Identifying a crystal with the required band gap among crystals that contain oxygen

The aim is to identify which of 9 crystals that contain oxygen has a band gap of 2.697 eV, within 0.100 eV. The band gap is calculated for one candidate at a time, using PBEsol in VASP.

Earlier calculations provide the formation energy for every candidate, as summarised in the following table.

```
candidate,formation energy (eV/atom)
LiInO (P-42m),-0.979
AlSbO4 (P6_3mc),-1.860
MgZn4O5 (P6_3mc),-1.734
CaSnO3 (I4/mcm),-2.307
SrMnO3 (I4/mcm),-2.389
Li3SbO4 (Pmn2_1),-1.873
NaLaZr2O6 (Pmma),-3.292
CaLiSiHO4 (P2_1),-2.576
TaIn2SbO8 (Cm),-1.878
```

For crystals that contain oxygen, previous results indicate that the band gap is mostly smaller where the formation energy is higher. The next candidate is chosen on this basis.

1. The search begins with LiInO. Its band gap is calculated to be 0.000 eV.
2. This is too low, so a crystal with a lower formation energy is chosen next: Li3SbO4, with a formation energy of −1.873 eV/atom. It gives 2.698 eV.

This crystal meets the criterion, and no further candidates need to be examined.